GaAs (zinc blende): choosing the biaxial strain in the (001) plane to obtain a given band gap

At what biaxial strain in the (001) plane does the band gap of GaAs (zinc blende) come to 0.476 eV, within a tolerance of 0.030 eV? This is settled by calculations at the r2SCAN level in VASP 6.6.1. Calculations are, however, available only at -1.5, 0, +1.5 and +3 %, so the answer must be drawn from these settings alone.

The calculation at 0 % returns 0.945 eV. This is too high, and a single run does not show in which direction to proceed, so a second run is made at +3 %. It gives 0.464 eV. This agrees with the target of 0.476 eV to within the tolerance, and the search ends after two runs. By interpolation, the setting that gives precisely 0.476 eV is about +2.93 %.